The task was to find, by calculation with PBEsol in VASP, the biaxial strain in the (001) plane at which LaCuSeO (P4/nmm) has a static permittivity of 21.94 within 0.20. Keep in mind that we can run it at 0, +1, +2 and +3 %, and at no other setting.

The first run, at 0 %, gave 20.58. Next comes +2 %, with a result of 22.62. The reason for this choice is that the first run, at an end of the available settings, gave a value that was too low, which leaves only one side open. Going by a straight line through the last two points, the target should be reached near +1.3 %. The nearest available setting, +1 %, gave 21.44. The search ends without a setting that meets the tolerance. The target of 21.94 falls between the results for +1 % and +2 %, which are neighbours among the available settings, yet neither is close enough. The nearer one is +1 %, with 21.44, and a straight line between the two results reaches the target at about +1.4 %.